The goal is a band gap of 7.195 eV for Li2O (antifluorite), with a tolerance of 0.010 eV. We vary the biaxial strain in the (001) plane and calculate each case with PBE0@PBE in GPAW. The atomic positions and cell shapes had already been relaxed with PBE. The present calculations start from those structures. Only a fixed set of settings can be run: 0, +1.2, +2.4 and +3.6 %.

The search begins at 0 %, and this run gives 7.302 eV. The first setting tried was the outermost one available. The value it produced was too high. Only one direction is left open. The next run uses +2.4 % and returns 7.103 eV.

From the last two points, a straight line predicts the target at roughly +1.3 %. At +1.2 %, the nearest available setting, we get 7.198 eV. This is within the tolerance of the target, so the search ends after three runs.